Here I look among 9 crystals of space group P4/mmm for one with a mean nearest-neighbour distance of 2.25 Å within 0.02 Å, calculating each candidate in turn with SevenNet-l3i5 in SevenNet. Known in advance is the mean atomic mass of each candidate, as follows.

```json
[
  {"candidate": "Ba2ZrPbO6", "mean atomic mass (u)": 66.91},
  {"candidate": "HfFe2W", "mean atomic mass (u)": 118.50},
  {"candidate": "NbTeF2", "mean atomic mass (u)": 64.63},
  {"candidate": "Ba2NbAlO6", "mean atomic mass (u)": 49.05},
  {"candidate": "ZnRu2Ge", "mean atomic mass (u)": 85.04},
  {"candidate": "Sr2ZrHfO6", "mean atomic mass (u)": 54.09},
  {"candidate": "Sr2TiPbO6", "mean atomic mass (u)": 52.63},
  {"candidate": "TiMnZn2O6", "mean atomic mass (u)": 32.96},
  {"candidate": "CaFe2PbO6", "mean atomic mass (u)": 45.50}
]
```

Earlier results for crystals of space group P4/mmm show that those with a higher mean atomic mass mostly have a larger mean nearest-neighbour distance. I use this to choose the next candidate. For CaFe2PbO6, my first candidate, I obtain 2.09 Å. Since that falls short, I pick NbTeF2, with the higher mean atomic mass of 64.63 u. Its result is 2.24 Å. This is the crystal I was looking for, found after two runs.